At which biaxial strain in the (0001) plane does the density of Ta9Co2S6 (P-62m) come to 10.430 g/cm³, within 0.010 g/cm³? We run SevenNet-0 calculations in SevenNet 0.13.0 to find out. We restrict the search to -1.5, -0.75, 0, +0.75 and +1.5 %, since the setup allows runs at these settings only.

The first run, at 0 %, gives 10.486 g/cm³.

The current value is too high, and stretching a crystal usually lowers its density. The next run therefore uses +0.75 % and returns 10.434 g/cm³. The result matches 10.430 g/cm³ within the tolerance, and the search stops after two runs.